The search seeks, among 10 crystals of space group Pmn2_1, one with a density of 1.687 g/cm³ to within 0.300 g/cm³, calculating each candidate in turn with WC in SIESTA.

Each candidate's mean atomic mass, known in advance, is given below.

```
candidate  mean atomic mass (u)
AlCuTe2                   86.43
PdPtSiGe                 100.55
K2Na2PCl                  31.77
NiAuB                     88.82
TaVO5                     44.56
GeSnO4                    42.56
ScVSi2                    38.02
AlCuS2                    38.66
V2CoRuSi2                 53.01
AlCuSe2                   62.12
```

In earlier results for crystals of space group Pmn2_1, those with a higher mean atomic mass mostly showed a higher density. Candidates are chosen with this in mind.

Calculation begins with AlCuS2, whose density is 3.481 g/cm³. Too high, so the search turns to a lower mean atomic mass, choosing K2Na2PCl (31.77 u), which gives 1.879 g/cm³. This crystal is therefore the one sought, and the search ends.